Locating the biaxial strain in the (001) plane at which HgZnTe2 (P-4m2) attains a target volume per atom

The aim is to find the biaxial strain in the (001) plane that brings the volume per atom of HgZnTe2 (P-4m2) to 30.976 Å³ with a tolerance of 0.010 Å³. Calculations are carried out at the LDA level in SIESTA. No settings other than 0, +0.5, +1 and +1.5 % were included in the calculations.

Starting at +0.5 %, we obtain 30.788 Å³. The result to date is too low. It is established that stretching a crystal usually gives it more volume, so the search continues with +1 %, for which a value of 30.883 Å³ is obtained. A straight line through the last two runs reaches the target at approximately +1.49 %. The nearest available setting, +1.5 %, gives 30.971 Å³. The target is reproduced within the tolerance, and the search terminates at this point.